Target: band gap of 1.0 eV, tolerance 0.1 eV. Candidates: 11 crystals of space group Imm2 that contain sulfur. Method: GLLB-SC. Program: GPAW. Calculations are made one candidate at a time. Structural relaxation was performed separately, with r2SCAN. For guidance, the previously known mean atomic mass of each candidate is listed.

```
candidate	mean atomic mass (u)
MgHg2S3	87
Zn3TeSeS	72
MgCd2SeS2	65
Cd2HgSeS2	95
Zn4CdSe4S	72
Zn2BeSeS2	47
ZnCd2SeS2	72
BeHg2S3	84
BeCd2SeS2	63
Sn2SeS3	69
Zn3SeS2	57
```

For crystals of space group Imm2 that contain sulfur, earlier results indicate that mean atomic mass and band gap mostly move in opposite directions: a higher mean atomic mass goes with a smaller band gap. This relation is used to select candidates.

1. The search begins with BeCd2SeS2, which gives 2.9 eV.
2. Above target. Selecting a higher mean atomic mass: Cd2HgSeS2, mean atomic mass 95 u, result 1.0 eV.

This crystal meets the criterion, which concludes the search.